At which strain along [11-20] under uniaxial stress does the volume per atom of MoSeS (P-3m1) reach 18.951 Å³, within 0.009 Å³? rev-vdW-DF2 calculations in VASP 6.6.1 answer this. Calculations are limited to the settings -1.5, -1, -0.5 and 0 %.

The run at 0 % comes first and returns 19.125 Å³. So far the result is too high, and stretching a crystal usually gives it more volume. The search therefore moves to −0.5 % and obtains 19.067 Å³. From a straight line through the last two points, the target lies at about −1.50 %. At −1.5 %, the nearest available setting, the run gives 18.950 Å³. The result is close enough to 18.951 Å³, and the search ends here.